This search looked for a band gap of 2.3 eV, within 0.2 eV, among 15 crystals that contain nitrogen. The band gap was computed candidate by candidate with rSCAN in GPAW. The crystal structures had been relaxed with PBEsol before these calculations.

For all candidates, the mean atomic mass was known beforehand:

| candidate | structure | mean atomic mass (u) |
|---|---|---|
| YAlN2 | P4/mmm | 36.0 |
| NaLiSi4N6 | Cm | 18.9 |
| Al2GaInN4 | P-42m | 36.8 |
| Sc5AlN6 | P-6m2 | 28.0 |
| ZrN | rock salt | 52.6 |
| AlGa2BN4 | P-42m | 29.2 |
| AlN | zinc blende | 20.5 |
| AlGaSbN | P3m1 | 58.1 |
| ScInN2 | P-4m2 | 46.9 |
| GaAlN2 | R-3m | 31.2 |
| YGa3N4 | P3m1 | 44.3 |
| NbN | WC type | 53.5 |
| In4PN3 | P3m1 | 66.5 |
| Ga4AsPN2 | Amm2 | 51.6 |
| GaAl3N4 | P-43m | 25.8 |

For crystals that contain nitrogen, earlier results indicated that the band gap was mostly smaller when the mean atomic mass was higher. Candidates were picked on that basis.

Candidate 1, Ga4AsPN2, gave a band gap of 0.0 eV. Too low. A lower mean atomic mass was sought, and AlGa2BN4, at 29.2 u, gave 3.5 eV. A linear estimate from the last two results placed the target near a mean atomic mass of 36.9 u. The closest candidate left was Al2GaInN4, at 36.8 u, which gave 2.4 eV. With this result inside the tolerance, the crystal was identified and no further candidates were examined. The search used three runs.